Selecting among crystals that contain zinc by formation energy

The runs below search 12 crystals that contain zinc for one with a formation energy of −0.44 eV/atom, within 0.09 eV/atom. Candidates are taken in turn, and each is calculated with SevenNet-l3i5+D3(BJ) in SevenNet. The known mean atomic masses of the candidates are given in the table that follows.

```
candidate       structure  mean atomic mass (u)
MgZn2O3            Cmc2_1                 33.84
MgZn3F8              Immm                 31.04
ZnPb3Te4            P-43m                149.67
Mg3Zn3Hg4Te6S4         Pm                 98.26
LiZnN              P2_1/c                 28.78
MgZnCdO3           P2_1/m                 41.68
Mg3Zn2O5             R-3m                 28.37
Mg3ZnO4             Pm-3m                 25.29
Sc3Zn2AlO8           R-3m                 30.04
Zn8TeSeS6              Cm                 57.62
TiZn2PbO6              R3                 48.18
Zn2PBr               P3m1                 60.41
```

For crystals that contain zinc, earlier results show that the mean atomic mass and the formation energy mostly rise together, with a higher mean atomic mass usually meaning a higher formation energy. This pattern guided which candidates were tried.

A first calculation, for MgZn2O3, returns −1.87 eV/atom. That result is too low, so the next candidate is a crystal with a higher mean atomic mass: Mg3Zn3Hg4Te6S4, whose mean atomic mass is 98.26 u. It gives −0.46 eV/atom. That result matches the target of −0.44 eV/atom, so this crystal is the one that was sought.